The question was which of 10 crystals of space group P3_221 that contain oxygen has a lattice parameter a of 5.08 Å, to within 0.04 Å. I calculated the lattice parameter a for one candidate at a time with PBE in Quantum ESPRESSO.

The mean atomic mass of every candidate is already known and is listed below.

```
candidate  mean atomic mass (u)
AlNO4                        17
AlBiO4                       50
AlPO4                        20
TiO2                         27
AlAsO4                       28
CO2                          15
SnO2                         50
SiO2                         20
GeO2                         35
AlSbO4                       35
```

Earlier results for crystals of space group P3_221 that contain oxygen show that those with a higher mean atomic mass mostly have a larger lattice parameter a, and I used that to guide the choice. The search began with AlSbO4, giving 5.32 Å. Too high, so I moved to a crystal with a lower mean atomic mass, namely AlAsO4 (28 u), which gave 5.14 Å. A straight line through the last two results puts the target at a mean atomic mass of about 26 u. Of those left, TiO2 comes nearest with 27 u, and it gave 5.74 Å. The value for TiO2 moved away from the target rather than towards it, a sign that the mean atomic mass alone doesn't decide things. Since the result is above the target, I picked AlNO4, whose mean atomic mass is lower, at 17 u. It came out at 4.49 Å. That is too low, so the next candidate had a higher mean atomic mass: AlPO4, at 20 u. It gave 5.05 Å. So this is the crystal in question, and the search ended after five runs.